Locating a crystal of required quasiparticle mass enhancement among crystals that contain manganese

The task is to find, among 8 crystals that contain manganese, one with a quasiparticle mass enhancement of 2.01 ± 0.06. The candidates are calculated one after another with PBEsol+DMFT in w2dynamics. The crystal structures were relaxed beforehand with PBEsol. The DMFT results are for the paramagnetic state at 600 K. For each candidate, the table lists the maximum instantaneous d-shell moment obtained in earlier calculations.

<table>
<tr><th>candidate</th><th>structure</th><th>max. instantaneous moment of a d shell (μB)</th></tr>
<tr><td>Mn3ZnGe2</td><td>P6/mmm</td><td>2.5</td></tr>
<tr><td>Mn3Al</td><td>P6_3/mmc</td><td>2.4</td></tr>
<tr><td>Mn8N</td><td>Fm-3m</td><td>2.5</td></tr>
<tr><td>MnAl2</td><td>P4/mmm</td><td>2.2</td></tr>
<tr><td>MnCo</td><td>P4/mmm</td><td>2.3</td></tr>
<tr><td>MnFeB</td><td>P4/nbm</td><td>2.0</td></tr>
<tr><td>Mn2SiGe</td><td>P2_1</td><td>2.1</td></tr>
<tr><td>Ti2MnAl2FePd2</td><td>P-4m2</td><td>1.9</td></tr>
</table>

Earlier results for crystals that contain manganese show that those with a larger maximum instantaneous d-shell moment mostly have a larger quasiparticle mass enhancement. This guides the choice of candidates.

1. We start with MnFeB, which gives 1.79.
2. This is too low, so a crystal with a larger maximum instantaneous d-shell moment is taken next: Mn2SiGe, with 2.1 μB. It gives 2.04.

Its result lies within the tolerance, so this is the crystal that was looked for.